This page tracks a search: what pressure brings the volume per atom of Si3N4 (I-43d) to 9.08 Å³, to within 0.03 Å³? The calculations use PBE in VASP 6.6.1. Only 0, 5, 10, 15 and 20 GPa are available as settings for the runs.

The first run, at 0 GPa, gives 9.75 Å³. With the value too high, we turn to 5 GPa, because pressure lowers the volume per atom. This run gives 9.57 Å³. Fitting a straight line to the last two runs puts the target near 18.6 GPa. We take 20 GPa, the closest setting, which yields 9.09 Å³. With this result inside the tolerance, the search is complete.